The target is a Fermi velocity of 13.251 ×10⁵ m/s for ZnCu (CsCl type), within 0.020 ×10⁵ m/s. I varied the biaxial strain in the (110) plane and calculated each setting with PBEsol in GPAW. I can only run it at -3.6, -2.4, -1.2 and 0 %.

The first run, at 0 %, gives 12.930 ×10⁵ m/s.

My first run sat at the very end of the available settings. Its value came out too low. So the search can only move in one direction. I ran -1.2 % next. The result is 12.984 ×10⁵ m/s.

The last step helped, but not enough. -3.6 %, further along, gives 13.239 ×10⁵ m/s.

That result meets the target within the tolerance. No further runs are needed.

This table gives each run in the order I made it.

| strain (%) | mean Fermi velocity (×10⁵ m/s) |
|---|---|
| 0 | 12.930 |
| -1.2 | 12.984 |
| -3.6 | 13.239 |